Finding the biaxial strain in its plane that gives GaSe (single layer) the mean nearest-neighbour distance we want

Which biaxial strain in its plane gives GaSe (single layer) a mean nearest-neighbour distance of 2.4778 Å, to within 0.0010 Å? We find out by calculating with MACE-MPA-0 in MACE. We can only run calculations at -0.8, 0, +0.8 and +1.6 %, so those are the settings we have to work with.

We start at 0 % and get 2.4852 Å. Right now we are too high. Here the physics helps: stretching a crystal usually moves its atoms apart. That points us to -0.8 %, which gives 2.4783 Å. We are within the tolerance now, so we can stop. In total it takes two runs.